We look for the pressure at which ZnTe (P6_3mc) has a lattice parameter a of 4.23 Å. A deviation of up to 0.01 Å is accepted. Each run is a PBEsol calculation with the unnamed plane-wave code. Runs can be done at 0, 1, 2 and 4 GPa and nowhere else. Any answer has to come from one of these settings.

Starting point: 0 GPa. This gives 4.29 Å. The search stands at a value that is too high. It is known that pressure usually shortens the lattice parameters. Following that, the next setting is 2 GPa. It gives 4.23 Å. That is close enough to 4.23 Å. We stop after two runs.